We want the pressure at which La2MgBiO6 (R-3) has a volume per atom of 13.70 Å³, give or take 0.06 Å³. To find it we run r2SCAN calculations with VASP. What we have to work with is a fixed set of settings, namely 0, 4, 8 and 12 GPa.

Our opening run at 0 GPa yields 14.11 Å³. The value so far is too high, and since pressure lowers the volume per atom, the next setting to try is 8 GPa, which gives 13.31 Å³. Drawing a straight line through the last two points puts the target near 4.1 GPa, so we go to 4 GPa, the closest available setting, and get 13.67 Å³. That is within the tolerance of the target, so the search stops here.